### The density across crystals of space group P4/mmm that contain ruthenium and the search for a chosen value

Among 16 crystals of space group P4/mmm that contain ruthenium, the search is for a crystal with a density of 10.2 g/cm³, within 0.3 g/cm³, and the candidates are taken one by one and calculated with PBEsol using VASP 6.6.1. The search can draw on the mean atomic mass, known for every candidate and set out in the table below.

```
candidate   mean atomic mass (u)
Nb2FeRu                    85.68
NiCu2Ru                    71.71
Ba2RuPbO6                  67.89
TaNbRu6                   110.03
Fe2NiRu                    67.86
Al2RuOs                    86.32
Al2NiRu                    53.43
NiRuSi2                    53.98
AlRu2Mo3                   86.16
Ta3Ru5W2                  141.59
TiInRu2                    91.21
Co2PdRuSi8                 45.84
Sr2RuBiO6                  58.13
Co6PtRuC2                  67.38
HfRuN2                     76.89
CoRuSi4                    45.39
```

Earlier results for crystals of space group P4/mmm that contain ruthenium show that those with a higher mean atomic mass mostly have a higher density, and this trend guides the choice of candidates.

The search opens with Fe2NiRu, for which the density comes to 9.8 g/cm³. This falls short of the target, and the search therefore turns to a crystal with a higher mean atomic mass, namely NiCu2Ru (71.71 u). Its result is 10.1 g/cm³. This is accordingly the crystal that the search set out to find.